Search over thickness of a film with (0001) faces for a target mean nearest-neighbour distance of In2O3 (R-3c)

The aim was to find the thickness of a film with (0001) faces at which the mean nearest-neighbour distance of In2O3 (R-3c) reached 2.1120 Å, within 0.0030 Å. This was answered with SevenNet-0+D3(BJ) calculations in SevenNet 0.13.0. Only the settings 4.8, 9.7, 14.5 and 19.3 Å were available for the runs.

The first run, at 19.3 Å, gave 2.1196 Å.

After the first run at an extreme setting gave a value that was too high, the search was limited to settings on one side. The result for 14.5 Å was 2.1110 Å. That met the target of 2.1120 Å within the tolerance, so the search stopped.